**Adjusting share of Br replaced by Cl to reach a chosen band gap in Cd3Br4F2 (I4/mmm)**

Goal: a band gap of 3.502 eV (tolerance 0.050 eV) for Cd3Br4F2 (I4/mmm), by adjusting the share of Br replaced by Cl. Method: HSE06@PBE in GPAW 26.7.0. I took the structures from an earlier relaxation at the PBE level. My runs are restricted to a fixed set of settings, namely 0, 25, 50, 75 and 100 %.

At 100 %, the first result was 3.810 eV. Because the first result was too high at the extreme setting, only one side of the range is left to search. I took 50 % next and obtained 3.315 eV. A straight line through the last two runs reaches the target at about 69 %. The nearest available setting is 75 %, which gave 3.528 eV. The result lies within the tolerance of the target, so no further runs are needed.